To find the biaxial strain in the (10-10) plane that gives CoPd (R-3m) a mean nearest-neighbour distance of 2.635 Å (within 0.003 Å), I ran a series of PBEsol calculations in Quantum ESPRESSO. The set of settings is fixed at -1.5, -0.75, 0, +0.75 and +1.5 %, and runs outside that set are not possible.

I started at 0 %, which gives 2.608 Å. The value so far is too low. Since stretching a crystal usually moves its atoms apart, the next setting to try is +0.75 %, which gives 2.621 Å.

Drawing a straight line through the last two points puts the target near +1.56 %. I used +1.5 %, the closest available setting, and got 2.633 Å. That counts as a match for the target, and the search is finished after three runs.

Here are all the runs described above, in the order they were made:

```
strain (%)  mean nearest-neighbour distance (Å)
0                                         2.608
0.75                                      2.621
1.5                                       2.633
```